### Finding which of the crystals that contain gallium reach a wanted formation energy

Among 9 crystals that contain gallium, a crystal with a formation energy of −0.53 eV/atom is sought, with a tolerance of 0.09 eV/atom. Each candidate is calculated in turn, using PBE in Quantum ESPRESSO. Earlier calculations give the volume per atom of every candidate. These values are collected in the table below.

```
candidate       structure  volume per atom (Å³)
NaGaSi2O6            C2/c                10.902
La2GaCd              Amm2                29.002
YGaPbO4              I4mm                13.652
CaLaGaO4             I4mm                13.055
Y2AlGa2InN6            P1                14.062
Al2GaIn3Cu6O12      P-31m                12.357
GaInNi2Cu2          P-6m2                13.573
Al2GaAs2P            P3m1                22.647
Al2Ga4Sb3P3          Pmm2                25.102
```

Earlier results for crystals that contain gallium point to a relation between volume per atom and formation energy. A larger volume per atom mostly comes with a higher formation energy. The search is guided by this relation. The first candidate, NaGaSi2O6, gives −2.43 eV/atom. Since the result is too low, Al2GaAs2P is chosen next for its larger volume per atom of 22.647 Å³. It yields −0.48 eV/atom. The result meets the target of −0.53 eV/atom within the tolerance. This crystal is the one sought, and the search ends after two runs.